Matching a given substitution energy among gallium-doped crystals that contain nitrogen

Among 12 gallium-doped crystals that contain nitrogen, the one with a substitution energy of -1.65 eV, within 0.20 eV, is sought. Candidates are calculated one after another with PBE, using VASP. The candidates and their changes in volume per atom, taken from earlier calculations, are as follows.

| candidate | crystal structure | defect | change in volume (%) |
|---|---|---|---|
| In2PN | P3m1 | Ga-doped, cell of 36 atoms | -1.35 |
| Al2PN | P3m1 | Ga-doped, cell of 36 atoms | 0.52 |
| Zn3Si2GeN6 | P31m | Ga-doped, cell of 36 atoms | 0.78 |
| Zr2AlN | P6_3/mmc | Ga-doped, cell of 32 atoms | -0.17 |
| YSc2InN4 | I4/mmm | Ga-doped, cell of 32 atoms | 0.00 |
| Al3InN4 | P-43m | Ga-doped, cell of 32 atoms | -1.99 |
| Mg4Si3SnN8 | C2 | Ga-doped, cell of 32 atoms | 2.12 |
| YScInN3 | Imm2 | Ga-doped, cell of 30 atoms | -0.96 |
| Ge3N4 | I-43d | Ga-doped, cell of 28 atoms | 0.90 |
| Ti4Al2CN | P-3m1 | Ga-doped, cell of 32 atoms | -0.14 |
| AlN | P6_3/mmc | Ga-doped, cell of 32 atoms | 1.00 |
| YAl3N4 | C2/m | Ga-doped, cell of 32 atoms | 0.15 |

In selecting candidates, use was made of the observation that gallium-doped crystals that contain nitrogen with a larger change in volume per atom mostly have a higher substitution energy, according to earlier results.

The search begins with Ga-doped AlN, which gives 2.37 eV. To lower the result, a candidate with a smaller change in volume per atom is selected: Ga-doped In2PN (-1.35 %), giving 0.09 eV. The result lies above the target, so Ga-doped Al3InN4, whose change in volume per atom is smaller at -1.99 %, is calculated next. It yields -1.57 eV. As the result lies within the tolerance, the search ended with this crystal.